At which pressure does the effective electron mass of LiNbO2 (P6_3/mmc) reach 1.62 mₑ, within 0.01 mₑ? This section answers the question with PBEsol calculations in VASP. Calculations are available at 0, 4, 8 and 16 GPa and at no other settings.

At 4 GPa, the first run gives a value of 1.66 mₑ. The result lies too high. One point alone does not show the trend, so we add a run at 16 GPa, which yields 1.55 mₑ. The last two runs define a straight line, which crosses the target at about 8.4 GPa. At 8 GPa, the nearest available setting, the result is 1.62 mₑ. This meets the tolerance, and the search finishes.